Calculations with HSE06, run in Quantum ESPRESSO 7.5, are used here to find the pressure that brings the minimum direct gap of CuI (zinc blende) to 3.027 eV within 0.020 eV. Before these calculations, the crystal structures had been relaxed with PBE. The search is confined to 0, 2, 4 and 8 GPa, as these are the only settings at which runs can be made.

A first calculation is made at 4 GPa. It returns 2.862 eV. Too low, then. To learn which way the value moves, a second calculation at 0 GPa follows, and it yields 2.679 eV. A linear estimate puts the target at about 7.6 GPa. With 8 GPa as the closest available setting, the calculation returns 3.019 eV. That meets the target within the tolerance, so no further runs are needed.